With MACE-MPA-0 in MACE, the shear modulus of 11 crystals of space group Fd-3m is calculated in turn to find one within 3.0 GPa of 66.0 GPa. The formation energy of the candidates, taken from earlier calculations, is listed below.

| candidate | formation energy (eV/atom) |
|---|---|
| NaTe2O6 | -1.25 |
| Hf3N4 | -1.70 |
| Lu2Ge2O7 | -2.82 |
| Ta2Ge2O7 | -2.28 |
| Hg2Ir2O7 | -0.76 |
| Lu2Sn2O7 | -2.76 |
| Sn2Sb2O7 | -1.53 |
| Sc2Sn2O7 | -2.55 |
| SnS2 | -0.39 |
| Si3N4 | -1.02 |
| CsSe2O6 | -0.82 |

Earlier results for crystals of space group Fd-3m show that those with a higher formation energy mostly have lower values of shear modulus. This guides the choice. The search starts with Sc2Sn2O7: 98.9 GPa. This is more than the target, which points toward a higher formation energy. Ta2Ge2O7, with -2.28 eV/atom, gives 79.6 GPa. This is above the target. A candidate with a higher formation energy should help, and Hf3N4 has one, at -1.70 eV/atom. Its result is 75.7 GPa. The value is too high, so Sn2Sb2O7 is tried next for its higher formation energy of -1.53 eV/atom. It gives 73.6 GPa. The last two results, joined by a straight line, suggest a formation energy of about -0.91 eV/atom. Among the rest, CsSe2O6 (-0.82 eV/atom) is nearest. It gives 66.8 GPa. This crystal is the one looked for, found after five runs.